### Matching a set volume per atom for Zr2TiNiSi4 (Pm) by varying the biaxial strain in the (100) plane

The aim is to find the biaxial strain in the (100) plane at which the volume per atom of Zr2TiNiSi4 (Pm) reaches 14.854 Å³, to within 0.050 Å³. This is determined from calculations with MACE-MPA-0 in MACE. Results can only be obtained for -4.5, -3, -1.5 and 0 %.

The search begins at 0 %, which gives 15.419 Å³. At this stage the result is too high. It is known that stretching a crystal usually gives it more volume, so the search moved to −3 %, which gave 14.971 Å³. This moved towards the target but fell short. A run further on, at −4.5 %, gives 14.741 Å³. No available setting reaches 14.854 Å³ within the tolerance. The adjacent settings −4.5 % and −3 % give results on either side of it. Setting −4.5 % is the closer, with 14.741 Å³, and a linear estimate between the two gives about −3.8 %.

Below is the full set of runs, listed in the order performed.

```
strain (%)  volume per atom (Å³)
0                         15.419
−3                        14.971
−4.5                      14.741
```